**Search for a chosen substitution energy among arsenic-doped crystals that contain silicon**

The search looks among 12 arsenic-doped crystals that contain silicon for one with a substitution energy of 1.1 eV, within 0.1 eV. Each candidate is calculated in turn with r2SCAN+rVV10 in the unnamed code.

For each candidate, the change in volume per atom was calculated earlier. These values appear below.

\begin{tabular}{lrrr}
\hline
candidate & crystal structure & defect & change in volume (\%) \\
\hline
HfNi2Si2 & I4/mmm & As-doped, cell of 45 atoms & 0.4 \\
CoSi2 & fluorite & As-doped, cell of 24 atoms & 4.2 \\
Si5Sn & P3m1 & As-doped, cell of 24 atoms & 0.4 \\
MnCo2Si & Heusler & As-doped, cell of 32 atoms & 0.9 \\
Si9Sn & R3m & As-doped, cell of 40 atoms & -1.5 \\
LaNi2SiSn & I4mm & As-doped, cell of 25 atoms & 0.4 \\
TiFe4Si3 & P4/mmm & As-doped, cell of 32 atoms & 0.8 \\
Ta2Si & I4/mcm & As-doped, cell of 24 atoms & 0.5 \\
Cr3Si & Pm-3n & As-doped, cell of 32 atoms & 0.5 \\
AlCo2Si2 & P-3m1 & As-doped, cell of 45 atoms & 0.6 \\
Si2Ge & P3m1 & As-doped, cell of 54 atoms & 0.0 \\
Si & Ia-3 & As-doped, cell of 64 atoms & 0.2 \\
\hline
\end{tabular}

Among arsenic-doped crystals that contain silicon, a larger change in volume per atom mostly goes with a higher substitution energy, according to earlier results. The search made use of this.

1. The search begins with As-doped LaNi2SiSn, which gives -0.5 eV.
2. The result is below the target. So the next candidate has a larger change in volume per atom: As-doped CoSi2, at 4.2 %. It gives 2.7 eV.
3. This is too high. A crystal with a smaller change in volume per atom is next. This is As-doped MnCo2Si, with a change in volume per atom of 0.9 %. It gives 1.1 eV.

This crystal is the one sought. The search needed three runs in total.